### A crystal of specified Fermi velocity from crystals with the bcc structure

rSCAN calculations in VASP, one candidate at a time, seek a Fermi velocity of 4.547 ×10⁵ m/s (within 0.400 ×10⁵ m/s) among 15 crystals with the bcc structure. For each candidate, the mean nearest-neighbour distance from earlier calculations is as follows.

<table>
<tr><th>candidate</th><th>mean nearest-neighbour distance (Å)</th></tr>
<tr><td>Pt</td><td>2.72</td></tr>
<tr><td>Ta</td><td>2.86</td></tr>
<tr><td>Bi</td><td>3.44</td></tr>
<tr><td>Zr</td><td>3.09</td></tr>
<tr><td>Sb</td><td>3.27</td></tr>
<tr><td>Na</td><td>3.68</td></tr>
<tr><td>Ag</td><td>2.83</td></tr>
<tr><td>In</td><td>3.25</td></tr>
<tr><td>Ni</td><td>2.39</td></tr>
<tr><td>Au</td><td>2.84</td></tr>
<tr><td>Li</td><td>3.02</td></tr>
<tr><td>Fe</td><td>2.47</td></tr>
<tr><td>Ti</td><td>2.81</td></tr>
<tr><td>Nb</td><td>2.87</td></tr>
<tr><td>Mo</td><td>2.73</td></tr>
</table>

Among crystals with the bcc structure, those with a larger mean nearest-neighbour distance have mostly had a higher Fermi velocity in earlier results, and the choice of candidates follows this.

Starting with Pt gives 7.241 ×10⁵ m/s.

To bring the value down, Fe with a smaller mean nearest-neighbour distance (2.47 Å) is calculated next: 4.367 ×10⁵ m/s.

With the result inside the tolerance of the target, this crystal is the one sought. The search took two runs.